Using LDA in GPAW 26.7.0, I searched for the strain along [001] under uniaxial stress at which the calculated Fermi velocity of MnCo (CsCl type) equals 2.751 ×10⁵ m/s to within 0.006 ×10⁵ m/s. Calculations can be carried out only at the following settings: 0, +1.5, +3 and +4.5 %.

My first run used 0 % and gave a value of 2.878 ×10⁵ m/s. Starting from an extreme setting gave a value that was too high. With every remaining setting on one side, +1.5 % was tried next, and the result was 2.868 ×10⁵ m/s. I continued in the same direction to +3 %, as the last step had not gone far enough. This yielded 2.828 ×10⁵ m/s. The result approached the target but did not reach it. Going on to +4.5 % gave 2.749 ×10⁵ m/s. This is close enough to 2.751 ×10⁵ m/s to fall within the tolerance, so no further runs were needed.